For SrAl2Si2 (P-3m1), the aim was to find the pressure at which the density reaches 3.04 g/cm³, to within 0.01 g/cm³. The calculations were made with TPSS in VASP 6.6.1. Please keep in mind that the runs are restricted to 0, 1, 2 and 3 GPa.

The first run, at 0 GPa, gave 2.91 g/cm³. It is known that pressure raises the density. As the value was too low, the next run used 2 GPa, and the result was 3.00 g/cm³.

A linear estimate based on the last two runs gives about 2.9 GPa, so I took the nearest available setting, 3 GPa. It gave 3.04 g/cm³. With this result the target is met within the tolerance, after three runs.